The aim is the share of P replaced by Sb at which Al2AsP (R3m) has a band gap of 1.290 eV, to within 0.040 eV. Calculations use PBEsol in SIESTA. Before these calculations, all structures had been relaxed with PBE. Runs are restricted to 0, 33.3, 66.7 and 100 %, and the search is confined to these settings.

At 66.7 %, the first calculation gives 1.101 eV. That lies below the target. To find the direction, a second run is made at 33.3 %, and it gives 1.194 eV. The last step went the right way but not far enough, so 0 % comes next. It gives 1.312 eV. This meets the target. The answer is 0 %, with 1.312 eV, found in three runs. Interpolating between the runs places exactly 1.290 eV near 6.2 %.